For K3TaNb2O9 (P4mm), we look for the strain along [110] under uniaxial stress that brings the minimum direct gap to 2.22 eV, to within 0.01 eV, using PBEsol calculations in CP2K. The available settings are limited to 0, +1, +2 and +3 %.

First up is 0 %, giving 2.28 eV. Run one used an extreme setting, and its value was too high. That leaves settings on one side only, and +2 % comes next, giving 2.14 eV. A straight line through the last two runs reaches the target at about +0.9 %. The nearest available setting is +1 %, which gives 2.22 eV. The run at +1 % gives 2.22 eV and meets the target. The search took three runs in total.